# Finding a crystal with a chosen mean nearest-neighbour distance among crystals of space group P6_3mc

Here 10 crystals of space group P6_3mc are checked one at a time for a mean nearest-neighbour distance of 2.399 Å, to within 0.030 Å, using GFN1-xTB in tblite.

The table below gives the mean atomic mass of each candidate, which is known beforehand.

```
candidate  mean atomic mass (u)
GeSiC2                       31
Ga2InP3                      58
In3As2P                      88
In3AsP2                      80
Ga4SbAs3                     78
SiSn                         73
TiC                          30
B4P3N                        19
SiGe3                        61
Si2GeC3                      27
```

Earlier results for crystals of space group P6_3mc show that those with a higher mean atomic mass mostly have a larger mean nearest-neighbour distance. We use this to choose the next candidate.

The search opens with GeSiC2, whose mean nearest-neighbour distance is 1.942 Å.

Since the result is too low, we turn to SiGe3, which has a higher mean atomic mass (61 u). It gives 2.479 Å.

Drawing a straight line through the last two results, the target should lie near a mean atomic mass of 57 u. The closest remaining candidate is Ga2InP3 (58 u), which gave 2.449 Å.

After three runs, nothing fits. Judging from the results and the search rule, the mean atomic mass we need should lie between 31 u and 58 u, and no candidate left to try has a value there. Nearest was Ga2InP3, with 2.449 Å.